**Finding a crystal with a chosen formation energy among crystals of four elements**

Which of 11 crystals of four elements has a formation energy of -0.4659 eV/atom, within 0.1000 eV/atom? We calculate the formation energy with r2SCAN in VASP 6.6.1, one candidate at a time. For each candidate, the volume per atom is already known from earlier calculations. The values are collected in the following table.

```
candidate   structure  volume per atom (Å³)
AlGaIn2P4       P-4m2                22.888
HfGa2MoO8          Cm                12.623
Ba3ZrTi2O9       Cmmm                13.473
Y3Sc2Ga3N8         Cm                12.766
Ca2HgB2O6        R-3m                12.395
Al2Ga3InP6       P3m1                21.184
TiTaNbN3         C2/m                10.330
MgZn2CoF8         P-1                11.373
MgSnTeSe         Ima2                28.626
TiTaNb2Re4       P2/m                15.871
SrTi2SnO6        Amm2                12.357
```

Earlier results show that, for crystals of four elements, the formation energy is mostly higher where the volume per atom is larger. This is the rule we use to pick candidates.

We begin with Ba3ZrTi2O9, which gives -3.5096 eV/atom. We are too low, which points to a crystal with a larger volume per atom. With 22.888 Å³, AlGaIn2P4 fits, and it gives -0.4810 eV/atom. This is the crystal that meets the target, found after two runs.